Which strain along [111] under uniaxial stress gives the target volume per atom in TaFePb2O6 (Fm-3m)

At which strain along [111] under uniaxial stress does the volume per atom of TaFePb2O6 (Fm-3m) reach 12.80 Å³, to within 0.01 Å³? Calculations with r2SCAN in the unnamed plane-wave code answer this. The available settings are 0, +1, +2 and +3 %, and no others.

The search begins at +2 %, which gives 12.91 Å³. +1 % is tried next because the value so far is too high and stretching a crystal usually gives it more volume. The result is 12.86 Å³. A straight line through the two latest points meets the target at roughly -0.2 %. Next is 0 %, the nearest available, giving 12.80 Å³. That is within the tolerance, so the search ends here.